Which of 13 crystals that contain germanium has a minimum direct gap of 0.77 eV, within 0.10 eV? To answer this, we calculate the minimum direct gap with PBE in CP2K, one candidate at a time. For each candidate, the mean nearest-neighbour distance is known from earlier calculations:

| candidate | mean nearest-neighbour distance (Å) |
|---|---|
| Ge2SnTe3 (Cm) | 2.876 |
| GeO2 (P4_12_12) | 1.771 |
| GeTe (rock salt) | 3.010 |
| Si6GeSn (P-42m) | 2.423 |
| ZnAl2GeN4 (Pm) | 1.888 |
| Ge2SiN4 (Cc) | 1.796 |
| YNbGe2O8 (I-4) | 1.865 |
| SiGe3 (P-3m1) | 2.456 |
| Si4GeC (P-1) | 2.009 |
| CdGeN2 (P2_1/c) | 1.975 |
| Si3Ge (P2_1/m) | 2.381 |
| TiGeO4 (P-3m1) | 1.768 |
| Si3Ge4 (R3m) | 2.425 |

Since earlier results for crystals that contain germanium show that a larger mean nearest-neighbour distance mostly goes with a smaller minimum direct gap, we can use the mean nearest-neighbour distance to guide the choice. Our first choice is SiGe3, and its minimum direct gap turns out to be 0.18 eV. That is too low, so the next candidate should have a smaller mean nearest-neighbour distance: Si3Ge, at 2.381 Å. It gives 0.38 eV. As the value falls short of the target, a crystal with a smaller mean nearest-neighbour distance is chosen next. This is CdGeN2, at 1.975 Å, and the result is 0.71 eV. This crystal therefore meets the target, and the search stops after three runs.